## Crystals of four elements: search by band gap

Among 10 crystals of four elements, a crystal is sought whose band gap is 1.32 eV ± 0.20 eV. Candidates are calculated one by one with LDA in GPAW 26.7.0. The atomic positions and cell shapes come from an earlier relaxation with r2SCAN. Values of mean atomic mass, already known for all candidates, are as follows.

```json
[
  {"candidate": "K3NaSe2O8", "structure": "P-3m1", "mean atomic mass (u)": 30.4},
  {"candidate": "GaIn4Sb4P", "structure": "Cm", "mean atomic mass (u)": 104.7},
  {"candidate": "ScAg2SbS4", "structure": "P2/m", "mean atomic mass (u)": 63.8},
  {"candidate": "Li2MgC2O6", "structure": "R-3", "mean atomic mass (u)": 14.4},
  {"candidate": "MgMn6Ge3Sn3", "structure": "P-6m2", "mean atomic mass (u)": 71.4},
  {"candidate": "YScIn4N6", "structure": "Cm", "mean atomic mass (u)": 56.4},
  {"candidate": "Ge3SnTe2S2", "structure": "P4/mmm", "mean atomic mass (u)": 82.0},
  {"candidate": "Li2MgGeSe4", "structure": "I-42m", "mean atomic mass (u)": 53.3},
  {"candidate": "Y2TaNbO8", "structure": "P2", "mean atomic mass (u)": 48.3},
  {"candidate": "HfZnCu2Se4", "structure": "I-42m", "mean atomic mass (u)": 85.9}
]
```

In earlier results for crystals of four elements, the band gap mostly falls as the mean atomic mass rises: a higher mean atomic mass goes with a smaller band gap. The candidates are chosen accordingly.

Starting with HfZnCu2Se4, the calculated band gap is 0.87 eV. The result falls short of the target. The next candidate has a lower mean atomic mass: Ge3SnTe2S2 (82.0 u), giving 0.00 eV. The result for Ge3SnTe2S2 runs counter to the expected trend and moves away from the target, which shows that more than the mean atomic mass is involved. Further candidates are calculated. Since the value lies below the target, ScAg2SbS4 is chosen for its lower mean atomic mass of 63.8 u. It yields 0.15 eV. The value is below the target, which calls for a lower mean atomic mass. Y2TaNbO8, at 48.3 u, gives 3.53 eV. A linear estimate gives about 58.4 u for the mean atomic mass required. Among the candidates not yet calculated, YScIn4N6 is closest at 56.4 u. Its result is 1.27 eV. The tolerance is met, and this crystal is the one looked for. The search took five runs.